This search looks for a crystal among 10 crystals of space group P4/nmm whose maximum zone-centre phonon frequency without LO shift comes to 725.81 cm⁻¹, to within 20.00 cm⁻¹. Each is calculated in turn with PBEsol in VASP 6.6.1. Earlier calculations supply mean nearest-neighbour distance for all candidates, listed below.

| candidate | mean nearest-neighbour distance (Å) |
|---|---|
| AlCu | 2.52 |
| LaCuSO | 2.36 |
| MoSbN | 2.11 |
| NbWC | 2.09 |
| LiAgSb2 | 2.93 |
| NaAlSi | 2.75 |
| NbSiAs | 2.59 |
| TaRh | 2.61 |
| SiSnSe | 2.72 |
| MgInBi | 3.06 |

Guide for the selection: in earlier results for crystals of space group P4/nmm, mean nearest-neighbour distances and maximum zone-centre phonon frequencies without LO shift mostly move in opposite directions. Run 1, TaRh: 197.49 cm⁻¹. Result too low. Next candidate NbWC, mean nearest-neighbour distance 2.09 Å, smaller than before. Result 717.46 cm⁻¹. This crystal is the one the search was looking for.